At which biaxial strain in the (0001) plane does the mean nearest-neighbour distance of AlB2PN2 (P3m1) reach 1.668 Å, within 0.001 Å? We answer this with PBE calculations in SIESTA 5.4.2. Only a fixed set of settings can be used. These are -1.5, -0.75, 0, +0.75 and +1.5 %.

Our first calculation is at 0 %. It yields 1.666 Å. With the value too low, and knowing that stretching a crystal usually moves its atoms apart, we choose +1.5 %. This run gives 1.671 Å. The linear estimate from the last two runs is about +0.60 %. The closest setting we can use is +0.75 %. There the result is 1.669 Å. The value matches 1.668 Å within the tolerance, and no further run is needed.

The runs are summed up in the table that follows. They appear in the order in which they were made.

\begin{tabular}{lr}
\hline
strain (\%) & mean nearest-neighbour distance (Å) \\
\hline
0 & 1.666 \\
1.5 & 1.671 \\
0.75 & 1.669 \\
\hline
\end{tabular}